The task is to find the biaxial strain in the (001) plane at which CoNiSi4 (C2/m) has a mean nearest-neighbour distance of 2.294 Å, within 0.001 Å. I use LDA calculations in CP2K 2026.2 for it. The available runs cover 0, +1, +2 and +3 %, with nothing in between.

I start at 0 % and get 2.274 Å.

So far the value comes out too low. I choose +2 % next because stretching a crystal usually moves its atoms apart, and it gives 2.286 Å.

A straight line through the last two runs reaches the target at about +3.3 %. The nearest setting available is +3 %, and it gives 2.294 Å.

That result is close enough to 2.294 Å, and the search ends after three runs.